# Finding a crystal with a chosen minimum direct gap among films that contain nitrogen

Using the unnamed code with r2SCAN, I determine which of 16 films that contain nitrogen has a minimum direct gap of 3.1 eV, to within 0.1 eV, by calculating one candidate after another.

The table below lists the mean nearest-neighbour distance of each candidate, taken from earlier calculations.

```
candidate	crystal structure	film	mean nearest-neighbour distance (Å)
SrN6(010)	Fddd	14.4 Å	1.38
Si2N2O(110)	Cmc2_1	14.1 Å	1.65
Li2SnN2(11-20)	P-3m1	9.8 Å	2.06
YAl6In2N9(11-20)	–	10 Å, Y at the surface	1.90
AlGa3PN3(010)	Cm	8.3 Å	1.94
Si3As3N(0001)	P6_3/m	3.8 Å	2.06
GaInAsN(11-20)	R3m	3.8 Å	2.04
Lu2YN3(010)	Immm	4.8 Å	2.23
BN(11-20)	wurtzite	5.1 Å	1.46
Al2InN3(11-20)	P3m1	4.9 Å	1.87
GaN(110)	zinc blende	6.4 Å	1.88
MgZn2N2(11-20)	P-3m1	8.3 Å	2.04
YAlInN3(11-20)	P3m1	9.7 Å	2.04
ScInN2(110)	P4/mmm	9.1 Å	2.22
LiGe2N3(110)	Cmc2_1	14.3 Å	1.84
Lu2Si3N4O3(100)	P-42_1m	3.8 Å	1.76
```

For films that contain nitrogen, earlier results show the mean nearest-neighbour distance and the minimum direct gap mostly moving in opposite directions: a larger mean nearest-neighbour distance, a smaller minimum direct gap. I choose the candidates with this in mind.

1. Run 1: BN(11-20), with a minimum direct gap of 4.6 eV.
2. With the result above the target, I go to a larger mean nearest-neighbour distance and calculate Si2N2O(110) (1.65 Å). It gives 4.5 eV.
3. Since the result exceeds the target, I choose YAl6In2N9(11-20), with a larger mean nearest-neighbour distance of 1.90 Å. It yields 1.9 eV.
4. From a straight line through the previous two points, I expect the target at a mean nearest-neighbour distance of roughly 1.78 Å. I calculate Lu2Si3N4O3(100) (1.76 Å), the nearest one left, and obtain 3.0 eV.

This crystal is the one I was looking for, so the search ends here.